Using PBE in VASP 6.6.1, we look for the biaxial strain in the (0001) plane that gives SiO2 (P3_221) a maximum zone-centre phonon frequency without LO shift of 1139.86 cm⁻¹, within 0.50 cm⁻¹. Calculations are available only at the following settings: -2, -1, 0, +1 and +2 %.

At 0 %, the starting point, the result is 1137.56 cm⁻¹. That lies below the target, but from one point we cannot yet tell the direction. A second run at -1 % gives 1134.37 cm⁻¹. A linear estimate from the last two runs places the target near +0.7 %. We take the nearest available setting, +1 %, and obtain 1139.68 cm⁻¹. With this result inside the tolerance, the search is complete. It took three runs.